**The biaxial strain in the (001) plane that gives InN (rock salt) a chosen in-plane stress**

For InN (rock salt), the aim is to locate the biaxial strain in the (001) plane at which the in-plane stress equals -4.04 GPa within 0.50 GPa. The runs below were done with PBEsol in VASP 6.6.1. Calculations for this entry are available only at -1.5, -0.75, +0.75 and +1.5 %.

A first calculation at -0.75 % returns -2.37 GPa.

Given that more stretching needs more tensile stress, a result that is too high calls for a move toward -1.5 %. The run there gives -5.00 GPa.

No available setting reaches the target of -4.04 GPa within the tolerance. It falls between the results of the neighbours -1.5 % and -0.75 %, of which -1.5 %, with -5.00 GPa, is the closer. Joining the two results with a straight line puts the target at approximately -1.23 %.